# Reaching a target minimum direct gap for WMoS4 (P-6m2) by varying the biaxial strain in the (0001) plane

At which biaxial strain in the (0001) plane does the minimum direct gap of WMoS4 (P-6m2) reach 2.854 eV, within 0.010 eV? We answer this with PBE0@PBE calculations in GPAW. All calculations start from structures that had already been relaxed with PBE+D3(BJ). We can run calculations at 0, +0.5, +1 and +1.5 %, and at no other settings.

Our first run is at 0 % and gives 2.926 eV. With the first run already at an end of the range and its value too high, there was just one direction left to go. Moving that way to +1 % gave 2.795 eV. A straight line through the last two runs reaches the target at about +0.55 %. The nearest available setting is +0.5 %, which gives 2.860 eV. Since this lies within the tolerance, no further runs are needed.